This search runs through 10 crystals that contain titanium, one PBE calculation in CP2K 2026.2 at a time, until a minimum direct gap of 1.194 eV, within 0.100 eV, turns up.

The table below shows the mean nearest-neighbour distance of every candidate, taken from earlier calculations.

| candidate | mean nearest-neighbour distance (Å) |
|---|---|
| LaTiNO2 (Imma) | 2.09 |
| Ti3SiO8 (Cmmm) | 1.87 |
| TiO2 (P6_422) | 1.82 |
| Zr2HfTiS8 (I-42m) | 2.45 |
| ZrTiO4 (P-3m1) | 1.86 |
| CaTiSeO2 (P4/mmm) | 2.26 |
| HfTiO4 (I4_1md) | 1.98 |
| TiSnO3 (Amm2) | 1.94 |
| La4Ti3O12 (R-3) | 2.03 |
| Rb2TiF6 (P-3m1) | 2.15 |

Earlier results for crystals that contain titanium show that those with a larger mean nearest-neighbour distance mostly have a smaller minimum direct gap. This trend guides the choice of candidates. For La4Ti3O12, the first candidate, the calculation returns 2.989 eV. Since the value lies above the target, we choose CaTiSeO2 for its larger mean nearest-neighbour distance, 2.26 Å. Its result is 1.140 eV. With that, the search finds its crystal and ends.